Tuning NbWSi2Ge2 (C2/m) to a wanted density of states near the Fermi level by varying the thickness of a film with (100) faces

At what thickness of a film with (100) faces does NbWSi2Ge2 (C2/m) reach a density of states near the Fermi level of 0.551 states/eV per atom, to within 0.002 states/eV per atom? Calculations with optB88-vdW in CP2K 2026.2 can settle this. Before these calculations, the structures had been relaxed with a different method, r2SCAN. Only the following settings are available for the runs: 4.1, 8.1, 12.2 and 16.3 Å.

The run at 16.3 Å is the starting point, and it yields 0.455 states/eV per atom. Since the opening run sat at an extreme of the available settings and fell short, there is only one direction left to go. The next choice is therefore 8.1 Å, which gives 0.558 states/eV per atom. With the target bracketed by 8.1 Å and 16.3 Å, the next step is 12.2 Å, which gives 0.552 states/eV per atom. The result is within the tolerance around the target, which ends the search after three runs.